This section searches 11 films with (100) faces for a crystal with a net spin moment per atom of 1.69 μB, to within 0.06 μB. Each candidate in turn is calculated in Quantum ESPRESSO 7.5 with PBE.

As a starting point, the density of states near the Fermi level of each candidate is taken from earlier calculations and shown in the table.

| candidate | crystal structure | film | DOS within 0.2 eV of the Fermi level (states/eV per atom) |
|---|---|---|---|
| V2SO3(100) | – | 9 Å, S at the surface | 0.390 |
| Fe3Co2Pd(100) | Cmmm | 6.0 Å | 0.846 |
| FeNi(100) | C2/m | 12.3 Å | 1.023 |
| CoCu(100) | C2/m | 4.1 Å | 0.970 |
| YFe2B2(100) | I4/mmm | 7.2 Å | 0.608 |
| Fe3Co2Ni(100) | Cmmm | 5.8 Å | 0.950 |
| CrO2(100) | P4_2/mnm | 8.9 Å | 0.383 |
| CoNi3PdPt(100) | – | 13 Å, Pd at the surface | 1.389 |
| VMnO4(100) | Cmmm | 6.4 Å | 0.274 |
| MnAlGe(100) | P4/nmm | 9.7 Å | 0.537 |
| Mn3Fe3Ge8Pb4(100) | – | 9 Å, Pb at the surface | 0.776 |

Within films with (100) faces, earlier results show the net spin moment per atom mostly rising as the density of states near the Fermi level does, so that a higher density of states near the Fermi level points to a larger net spin moment per atom. This guides the selection.

We begin with YFe2B2(100), which gives 0.56 μB. Being too low, the value points to a higher density of states near the Fermi level. Accordingly, FeNi(100) (1.023 states/eV per atom) is calculated next, giving 1.68 μB. Here the target of 1.69 μB is met, and the crystal in question has been found after two runs.